### How the pressure sets the minimum direct gap of MgSiO3 (R-3)

Here we want to know what pressure brings the minimum direct gap of MgSiO3 (R-3) to 10.15 eV, within a tolerance of 0.04 eV. Each step is a calculation with GLLB-SC using GPAW 26.7.0. One detail to keep in mind is that the crystal structures were relaxed with PBEsol before these calculations were made. In this tutorial, the only settings we can run are 0, 3, 6, 9 and 12 GPa.

Starting at 6 GPa, the result is 10.25 eV. This value is above the target, and one point alone does not show the direction to move. A second run at 9 GPa gives 10.42 eV. From the last two runs, a linear estimate puts the target at roughly 4.2 GPa. We take 3 GPa, the nearest available setting, and obtain 10.07 eV. Since 3 GPa and 6 GPa are neighbouring settings and their results lie on opposite sides of 10.15 eV, there is nothing in between to try, and neither result is within the tolerance. The best we can report is 3 GPa, with 10.07 eV. Linear interpolation between the two gives about 4.3 GPa as the point where the target would be reached.